At which thickness of a film with (110) faces does the band gap of Sc2AlN3 (I4/mmm) reach 0.858 eV, within 0.020 eV? We answer this with rev-vdW-DF2 calculations in VASP. The structures used here come from a prior relaxation with PBE. The choice is restricted to the settings 4.4, 6.6, 8.8 and 11 Å, since runs are possible at these values only.

At 4.4 Å, the starting point, the result is 1.132 eV. With the first run already at an end of the range and its value too high, there was just one direction left to go. Moving that way to 6.6 Å gave 0.856 eV. With 0.856 eV at 6.6 Å, the target of 0.858 eV is reached, after two runs.